**Step by step: setting the volume per atom of Hf2Ni3Si4 (Cmce) with the biaxial strain in the (001) plane**

For Hf2Ni3Si4 (Cmce), we want to find the biaxial strain in the (001) plane at which the volume per atom comes to 13.628 Å³, within 0.030 Å³. We answer this with calculations using PET-MAD-S 1.6 in UPET. It helps to know from the start that runs are possible only at 0, +1, +2 and +3 % and at no setting in between.

Our first calculation is at 0 %, and the result is 13.271 Å³. The value so far is too low. We know that stretching a crystal usually gives it more volume, so the next setting should lie on the side this points to. We try +2 %, which gives 13.634 Å³. This is close enough to the target of 13.628 Å³, so the search ends after two runs. An interpolation between the runs places exactly 13.628 Å³ at roughly +1.97 %.